The task is to locate the pressure for which the volume per atom of Nb (bcc) equals 17.76 Å³, with a tolerance of 0.03 Å³. All runs use EAM in LAMMPS. Because the runs were restricted to 0, 1.5, 3 and 6 GPa, intermediate settings are not considered here.

The first run, at 0 GPa, gives 18.10 Å³. It is known that pressure lowers the volume per atom. With the current value too high, the search therefore continues at 1.5 GPa, where the result is 17.93 Å³.

The last two runs, joined by a straight line, point to roughly 3.0 GPa. Since 3 GPa is the nearest setting available, it is calculated next and gives 17.77 Å³. Since the target of 17.76 Å³ is met within the tolerance, the search stops here.